At which biaxial strain in the (001) plane does the in-plane stress of SiGeO4 (Cmmm) reach −7.86 GPa, within 1.00 GPa? Runs with PBEsol in VASP 6.6.1 answer this. Only the settings -3, -1.5, +1.5 and +3 % are available for calculation, and no values in between can be run.

A first run at −3 % yields −15.87 GPa.

It is known that more stretching needs more tensile stress. Because the current value is too low, the next run used +1.5 % and obtained 6.05 GPa.

Drawing a straight line through the last two results puts the target near −1.4 %. The run at −1.5 %, the nearest setting, gives −7.32 GPa.

This is within the tolerance. The search is complete after three runs.